Here is how I found the biaxial strain in the (10-10) plane at which Ru (hcp) has a volume per atom of 13.32 Å³, to within 0.02 Å³. All runs were done with PBE in VASP 6.6.1. Bear in mind that the calculations can be set up at -2.4, -1.6, -0.8 and 0 % and at no other settings.

At −0.8 %, the first calculation came out at 13.61 Å³. The value so far was too high, and since stretching a crystal usually gives it more volume, the next setting had to lie on the side that corrects this. I chose −2.4 %, which gave 13.32 Å³. Since this lies within the tolerance, the search was complete after two runs.